The aim is the share of In replaced by Al that brings the mean nearest-neighbour distance of InN (zinc blende) to 2.011 Å, within 0.010 Å. Calculations with r2SCAN in the unnamed code answer this. Calculations are available only at 0, 25, 50, 75 and 100 %.

We start at 75 %, which gives 1.938 Å. This is too low, and one run does not show which way to go, so a second run is made at 50 %. It gives 1.975 Å.

A linear estimate from the last two runs puts the target at about 26 %. The nearest setting available is 25 %, which gives 2.008 Å. This is within tolerance of the target, and the search ends.

The table below gives every run in chronological order.

```
share replaced (%)  mean nearest-neighbour distance (Å)
75                                                1.938
50                                                1.975
25                                                2.008
```